**Tuning the strain normal to the plane of Hf2TiSiO8 (Cmm2) by biaxial strain in the (100) plane**

At which biaxial strain in the (100) plane does Hf2TiSiO8 (Cmm2) have a strain normal to the plane of -0.671 %, to within 0.070 %? We address this with PBE calculations in Quantum ESPRESSO. Only the settings -2, -1, +1 and +2 % were available for the runs.

At -2 %, the calculation yields 0.676 %.

The value obtained so far is too high. Since a crystal that is stretched in a plane usually gets thinner across it, the search moves to -1 %. This run gives 0.330 %.

A linear estimate from the last two points puts the target near +1.9 %. We run at +2 %, the closest setting available. The result is -0.649 %.

This value meets the target of -0.671 % within the tolerance. The search is complete.